Goal: a longitudinal speed of sound of 3.992 km/s, within 0.060 km/s. Candidates: 12 crystals of space group I4/m. Method: EAM in LAMMPS 22 Jul 2025, one candidate per run. Earlier calculations give the mean nearest-neighbour distance of each candidate. The table lists them.

| candidate | mean nearest-neighbour distance (Å) |
|---|---|
| AlPt4 | 2.767 |
| Ta8Ni3Pt | 2.560 |
| Pt4W | 2.789 |
| Pd4W | 2.784 |
| AgW4 | 2.759 |
| TaPt4 | 2.776 |
| CoCu4 | 2.537 |
| NiAg4 | 2.807 |
| Ni2CuPt12 | 2.681 |
| Co2NiPt12 | 2.682 |
| Fe4Ni | 2.473 |
| CoAu4 | 2.788 |

Earlier results for crystals of space group I4/m show that a larger mean nearest-neighbour distance mostly goes with a lower longitudinal speed of sound. We use this to choose.

1. First candidate: Fe4Ni. Result: 6.304 km/s.
2. Too high. Next is NiAg4, whose mean nearest-neighbour distance is larger (2.807 Å). The result is 4.035 km/s.

The result meets 3.992 km/s. This is the crystal we sought, found after two runs.